Among 9 crystals that contain zinc, the one with a volume per atom of 11.4 Å³, within 0.4 Å³, is sought. The volume per atom is calculated with r2SCAN in the unnamed code for one candidate at a time. The candidates are listed below together with their mean atomic mass, which is known beforehand.

| candidate | structure | mean atomic mass (u) |
|---|---|---|
| MgZn4S5 | R3m | 44.61 |
| ZnH4SeN2 | P2_1 | 22.05 |
| K2ZnHgAs2 | P-6m2 | 82.33 |
| Zn4SiGeO8 | I-4 | 35.02 |
| ZnGa | P4/mmm | 67.55 |
| ZnSnN2 | Pm | 53.03 |
| Zn2CdSe3 | I2_12_12_1 | 80.01 |
| ZnAlCuSb2 | Pmmm | 79.89 |
| MgZnAl2Ga2O8 | Imm2 | 29.36 |

Earlier results for crystals that contain zinc show that those with a higher mean atomic mass mostly have a larger volume per atom. This is used to guide the choice of candidates. A first calculation is made for MgZnAl2Ga2O8, yielding 9.9 Å³. A higher mean atomic mass is sought in the next candidate because the last result lies below the target. This leads to Zn4SiGeO8, with 35.02 u, which gives 11.7 Å³. The search ends here, since this crystal reaches the target of 11.4 Å³ within the tolerance after two runs.